## Finding a crystal with a chosen shear modulus among crystals of three elements

Aim: a crystal among 15 crystals of three elements with a shear modulus of 99 GPa, within 4 GPa. Method: PET-OMat-S in UPET, one candidate at a time. Known values of the volume per atom, from earlier calculations, for each candidate:

| candidate | volume per atom (Å³) |
|---|---|
| SrFePt (Imma) | 19.5 |
| VMn3O8 (C2/m) | 9.9 |
| WMo3O12 (P1) | 14.0 |
| Si3Ge8Pb3 (Cm) | 26.3 |
| AlGaMo6 (Pm-3) | 15.3 |
| Al5PtW2 (P4/mmm) | 15.4 |
| Li2CdAg (F-43m) | 17.9 |
| ZrWN2 (Pmm2) | 11.2 |
| Ga2Ru3Sb2 (C2/m) | 19.1 |
| VSiGe (F222) | 13.8 |
| NiCu2Ru (Cm) | 12.2 |
| YAlAs2 (P4/mmm) | 22.6 |
| HfV2O6 (C222) | 20.7 |
| VAlO3 (cubic perovskite) | 9.7 |
| Ga3In4N7 (R3m) | 14.2 |

Among crystals of three elements, a larger volume per atom has mostly gone with a lower shear modulus in earlier results. I let this guide my choice.

For the first candidate, Si3Ge8Pb3, the result is 28 GPa. The last value is too low. I continue with Ga2Ru3Sb2, whose volume per atom of 19.1 Å³ is smaller, and get 38 GPa. Since the result falls short of the target, I choose VSiGe, with a smaller volume per atom of 13.8 Å³. It yields 113 GPa. Linear estimate from the last two results: the target at a volume per atom near 14.8 Å³. The closest remaining candidate is AlGaMo6, with 15.3 Å³, and it yields 99 GPa. This crystal is the one I was looking for, so the search ends here.